To identify a crystal with a Young's modulus of 91.0 GPa (tolerance 10.0 GPa) among 13 crystals of space group Cm, candidates were calculated sequentially with PET-OMat-S in UPET 0.3.1.

Values of volume per atom for each candidate, from earlier calculations, are listed below.

| candidate | volume per atom (Å³) |
|---|---|
| SiGe4C | 19.53 |
| ZnIn2TeSe3 | 30.32 |
| AlIn2BP4 | 20.76 |
| HfTi7Si8 | 15.26 |
| ZrHf2TiN4 | 11.34 |
| Zn4CdSe2S3 | 22.62 |
| Sr4LiGaAs4 | 28.35 |
| Y2AlGaP4 | 25.82 |
| SiGe2Sn3N8 | 11.63 |
| GaCuHg2Se3S | 25.48 |
| KYAl2Au2 | 22.97 |
| Si4Ge6SnPb | 24.63 |
| Al5Ni2Cu3 | 13.48 |

Earlier results for crystals of space group Cm show that those with a larger volume per atom mostly have a lower Young's modulus. This guides the choice of candidates. The search starts with ZrHf2TiN4, which gives 346.1 GPa. Too high. Moving to a larger volume per atom, the next run is Y2AlGaP4 (volume per atom 25.82 Å³), with a result of 31.4 GPa. From a straight line through the two most recent results, the target lies at a volume per atom of about 23.08 Å³. The next run is therefore KYAl2Au2 (volume per atom 22.97 Å³), giving 60.1 GPa. The linear estimate is a volume per atom of about 19.90 Å³. Among the candidates not yet calculated, SiGe4C is closest with 19.53 Å³. It gives 86.3 GPa. This crystal is the one sought, and the search ends.